# Screening films with (010) faces for a given band gap

This section describes how I searched 14 films with (010) faces for a band gap of 5.99 eV (within 0.10 eV), computing the band gap for each candidate in turn with r2SCAN in VASP. For reference, the candidates and their mean nearest-neighbour distance, known from earlier calculations, are:

| candidate | crystal structure | film | mean nearest-neighbour distance (Å) |
|---|---|---|---|
| InCuSeS(010) | Cc | 4.0 Å | 2.34 |
| TiMoP2(010) | Imm2 | 6.6 Å | 2.44 |
| Al2GaInN4(010) | Cm | 6.5 Å | 1.87 |
| NbAlO4(010) | P2_12_12 | 9.9 Å | 1.86 |
| In2Pd(010) | I4/mmm | 3.7 Å | 2.74 |
| LiBO2(010) | P2_1/c | 6.6 Å | 1.48 |
| GaIn2SbAs2(010) | Cm | 4.3 Å | 2.52 |
| Sn3Te2Se(010) | C2/m | 19.7 Å | 2.96 |
| Y2O3(010) | Pccn | 6.1 Å | 2.21 |
| Al5GaSb6(010) | Cm | 6.6 Å | 2.67 |
| PdIrGe2(010) | Pmc2_1 | 18.6 Å | 2.46 |
| TiMo(010) | Cmmm | 9.3 Å | 2.67 |
| Sc5GaN6(010) | C2/m | 14.1 Å | 2.14 |
| PdPtSi2(010) | Pmn2_1 | 5.5 Å | 2.40 |

Earlier results for films with (010) faces show that those with a larger mean nearest-neighbour distance mostly have a smaller band gap. I used this to guide the choice of the next candidate.

1. Starting with Y2O3(010), I obtain 3.21 eV.
2. The value is below the target. Moving to a smaller mean nearest-neighbour distance, I calculated LiBO2(010), whose mean nearest-neighbour distance is 1.48 Å, and found 5.96 eV.

That is within the tolerance of the target, and I stopped the search at this crystal.